**Finding the biaxial strain in the (001) plane that gives CaZnO2 (Pmmn) the minimum direct gap we want**

Our goal here is a minimum direct gap of 2.979 eV for CaZnO2 (Pmmn), within 0.020 eV. We vary the biaxial strain in the (001) plane and calculate each setting with vdW-DF2 in SIESTA. The geometry comes from another method: we relax each crystal structure with PBEsol before computing anything else. Here the calculations cover -2.4, -1.2, 0, +1.2 and +2.4 % and no other settings.

We begin with −2.4 %, which gives 3.399 eV. Starting at an end of the range, we get a value that is too high. That leaves one direction to search in. 0 % comes next and gives 3.281 eV. The value moves toward the target without reaching it. We step further to +1.2 % and get 3.162 eV. A straight line through the last two runs hits the target at about +3.0 %. The nearest setting we can use is +2.4 %, and it gives 2.969 eV. That is within the tolerance, so we stop here after four runs.